# ZnGeAs2 (chalcopyrite): the uniaxial strain along z that gives the wanted pressure

Calculations with PBEsol in the unnamed code are used to find the uniaxial strain along z at which ZnGeAs2 (chalcopyrite) has a pressure of 1.02 GPa, to within 0.08 GPa. No settings other than -3, -2.25, -1.5 and -0.75 % were considered in the runs.

At -3 %, the first run yields 2.22 GPa.

So far the value is too high. -1.5 % is tried next, since stretching a crystal lowers the pressure in it. It gives 1.07 GPa.

This result lies within the tolerance, so no further runs are made.